I want to find which of the 10 boron vacancies reaches a defect formation energy of 3.087 eV, within 0.400 eV. To answer this I calculate one candidate at a time with SevenNet-l3i5 in SevenNet.

The candidates and their maximum shifts of a host atom, taken from earlier calculations, are listed below.

| candidate | crystal structure | defect | max. shift of a host atom (Å) |
|---|---|---|---|
| AlGa2BN4 | Pm | B vacancy, cell of 31 atoms | 0.512 |
| B6P | R-3m | B vacancy (next to 6 B), cell of 27 atoms | 0.162 |
| KBe2BO3F2 | R32 | B vacancy, cell of 35 atoms | 0.320 |
| BPO4 | I-4 | B vacancy, cell of 29 atoms | 0.316 |
| BN | wurtzite | B vacancy, cell of 35 atoms | 0.127 |
| MgTiB2O6 | R-3 | B vacancy, cell of 39 atoms | 0.208 |
| La4B2N5 | C2/m | B vacancy, cell of 32 atoms | 0.430 |
| NaMgBO3 | C2/c | B vacancy, cell of 35 atoms | 0.688 |
| FeCo2NiB4 | Amm2 | B vacancy (next to 2 B, 4 Co and 3 Ni), cell of 23 atoms | 0.065 |
| B2SbAs | R3m | B vacancy (next to 3 As and 1 Sb), cell of 31 atoms | 0.095 |

My choice follows a trend from earlier results for boron vacancies: a larger maximum shift of a host atom mostly means a higher defect formation energy.

First run: the B vacancy in B6P, giving 2.570 eV.

The value lies below the target, which points to a larger maximum shift of a host atom. The next candidate is the B vacancy in BPO4, with 0.316 Å, and it yields 11.139 eV.

From the last two runs, a straight line reaches the target at a maximum shift of a host atom of about 0.171 Å. I took the B vacancy in MgTiB2O6 (0.208 Å), the nearest one left, and got 9.864 eV.

Search status: ended without a candidate. The guiding rule, applied to the results so far, places the wanted maximum shift of a host atom between 0.162 Å and 0.208 Å. None of the candidates I have not yet tried lies in that window. For reference, the closest value I obtained was 2.570 eV, for the B vacancy in B6P.